## Searching crystals that contain cadmium for a target minimum direct gap

Which of 9 crystals that contain cadmium has a minimum direct gap of 4.8 eV, within 0.2 eV? We calculate the minimum direct gap for one candidate at a time, with r2SCAN in GPAW 26.7.0.

The mean atomic mass of every candidate is already known. The table lists it.

| candidate | structure | mean atomic mass (u) |
|---|---|---|
| Cd3TeS2 | P3m1 | 88 |
| BeCdTeSe | Pmm2 | 82 |
| CdPbS2 | I4/mcm | 96 |
| CdSeO4 | Pmn2_1 | 43 |
| ZnCd2Te3 | P3m1 | 112 |
| ZnCdC2O6 | R-3 | 30 |
| Cd5Te4Se | I-4 | 115 |
| Cd3Te2Se | C222 | 112 |
| CdSnF6 | R-3 | 43 |

Earlier results for crystals that contain cadmium show that those with a higher mean atomic mass mostly have a smaller minimum direct gap. We use this to guide the choice. CdSeO4 goes first. It gives 3.1 eV. This is too low. So we pick a crystal with a lower mean atomic mass: ZnCdC2O6, with 30 u. It gives 4.7 eV. That matches the target of 4.8 eV, and we stop here after two runs.